Using PBEsol in VASP 6.6.1, I looked for the biaxial strain in the (10-10) plane that brings the volume per atom of BaNi2P2O8 (R-3) to 11.978 Å³, to within 0.010 Å³. I should say that runs are possible at 0, +0.5, +1 and +1.5 % and at nothing in between.

The first run, at 0 %, gave 11.731 Å³. Up to now the value is too low. It is known that stretching a crystal usually gives it more volume. Following that, the search moves on to +0.5 %, where the result is 11.813 Å³.

The linear estimate from the two latest runs is about +1.51 %. At +1.5 %, the nearest setting available, the result was 11.978 Å³. This result is close enough to 11.978 Å³, so no further runs are needed. The search took three runs in total.